A target band gap among crystals that contain boron

Among 12 crystals that contain boron, the task is to identify a crystal whose band gap equals 6.47 eV within 0.20 eV. Each candidate in turn is calculated with mBJ in VASP. Structural relaxation had been carried out with r2SCAN before the properties were calculated. The mean atomic mass of every candidate is already known and is listed in the following table.

```
candidate   structure  mean atomic mass (u)
BAsO4          P3_121                 24.95
Sc2PbB2S7         R32                 45.26
TlBO3            R-3c                 52.64
BNO4           P3_121                 14.80
K3Ta3B2O12      P-62m                 43.69
InBO3            R-3c                 34.73
B6AsP5             Cm                 24.55
Al2InBN4         P3m1                 29.45
BPO4           P3_121                 17.63
Ga5B2N7           R3m                 33.45
BSbO4          P3_121                 32.76
In3BN4             Pm                 51.41
```

The choice was guided by a trend seen in earlier results for crystals that contain boron, namely that a higher mean atomic mass mostly comes with a smaller band gap. As a starting point, InBO3 is calculated, giving a band gap of 4.94 eV. As this is below the target, the next candidate is BAsO4, whose mean atomic mass of 24.95 u is lower. Its calculation yields 6.52 eV. At 6.52 eV, BAsO4 falls within the tolerance, and it is taken as the answer. In all, two runs were needed.